Among 10 films that contain bromine, I'm looking for one whose electron affinity comes to 2.288 eV, within 0.100 eV. Method: PBE in the unnamed code, one candidate per run.

From earlier calculations, the mean nearest-neighbour distance of each candidate is already known:

| candidate | crystal structure | film | mean nearest-neighbour distance (Å) |
|---|---|---|---|
| Sr2Ca3Br10(001) | – | 11 Å, Sr at the surface | 2.9167 |
| BiSb2I2Br(100) | P2_1 | 8.7 Å | 2.8440 |
| CsKPtBr3Cl3(11-20) | R3m | 7.5 Å | 2.6383 |
| CsAuBr3(100) | I4/mmm | 4.0 Å | 2.7183 |
| KBrO3(11-20) | R3m | 12.1 Å | 1.9062 |
| Li3AgBrCl3(100) | I4mm | 5.2 Å | 2.4339 |
| Cs5Br2Cl3(110) | – | 14 Å, Br at the surface | 3.5238 |
| Ca3Pb2Br10(001) | – | 11 Å, Pb at the surface | 2.8746 |
| CaBr2(001) | rutile | 6.6 Å | 2.8107 |
| Cs4PBr(11-20) | R-3m | 6.2 Å | 3.4150 |

Past results on films that contain bromine point one way. A larger mean nearest-neighbour distance usually comes with a smaller electron affinity, and that helps decide what to try. First candidate: CsAuBr3(100). Its electron affinity comes out at 5.123 eV. That's too high, so next is a crystal with a larger mean nearest-neighbour distance: Cs5Br2Cl3(110), at 3.5238 Å. It gives 1.196 eV. The last two results, joined by a straight line, point to a mean nearest-neighbour distance of about 3.2998 Å. Among the candidates left, Cs4PBr(11-20) is nearest, with 3.4150 Å, and gives 1.645 eV. The result is below the target, so the next candidate should have a smaller mean nearest-neighbour distance. Sr2Ca3Br10(001) has 2.9167 Å and comes out at 1.927 eV. Too low. Going to a smaller mean nearest-neighbour distance, I picked CaBr2(001) (2.8107 Å), which gives 2.231 eV. That is the one. Finished after five runs.